For Hf2SiSnO8 (I-4m2), we looked for the biaxial strain in the (001) plane at which the band gap was 3.401 eV, give or take 0.006 eV. We ran PBEsol in Quantum ESPRESSO 7.5 at one setting after another. We restricted ourselves to -1, 0, +1 and +2 %, because no calculations could be carried out at any other setting.

We began with a run at +1 %, which gave 3.446 eV. The value was above the target, but a single run did not show the direction to move in. We tried -1 % next and got 3.509 eV. We drew a straight line through the last two results. It crossed the target at about +2.4 %, so we ran the nearest available setting, +2 %, and got 3.397 eV. This met the target of 3.401 eV within the tolerance, so we stopped.